# Which crystal to pick among crystals that contain silicon for a target effective hole mass

Which of 12 crystals that contain silicon has an effective hole mass of 1.39 mₑ, within 0.04 mₑ? The effective hole mass was calculated with PBEsol in CP2K, one candidate at a time.

The band gap of each candidate is known from earlier calculations and listed below.

```json
[
  {"candidate": "Zr2SiGeO8 (C2/m)", "band gap (eV)": 1.11},
  {"candidate": "TiSiO4 (I4_1md)", "band gap (eV)": 1.49},
  {"candidate": "SiO2 (P4_12_12)", "band gap (eV)": 6.04},
  {"candidate": "KSiAsO (R3m)", "band gap (eV)": 0.40},
  {"candidate": "Hf2SiGeO8 (C2/m)", "band gap (eV)": 1.48},
  {"candidate": "Ti2Pt2SiGe (P-4m2)", "band gap (eV)": 0.91},
  {"candidate": "SiGe2SnO8 (Pm)", "band gap (eV)": 1.55},
  {"candidate": "Ti3Pt3SiGe2 (C222)", "band gap (eV)": 0.91},
  {"candidate": "TiSiC2 (R3m)", "band gap (eV)": 1.24},
  {"candidate": "TiSiS4 (I4_1/amd)", "band gap (eV)": 0.74},
  {"candidate": "ZnCdSi2Se6 (R3)", "band gap (eV)": 0.37},
  {"candidate": "SiGeSe2S2 (C2)", "band gap (eV)": 1.38}
]
```

The choice is guided by earlier results for crystals that contain silicon. In these, crystals with a larger band gap mostly also have a larger effective hole mass.

1. A first calculation for SiO2 yields an effective hole mass of 1.90 mₑ.
2. Too high, so we looked for a smaller band gap. The choice is SiGe2SnO8, whose band gap is 1.55 eV, and the result is 1.39 mₑ.

That settles it. This crystal is the one looked for, after two runs in total.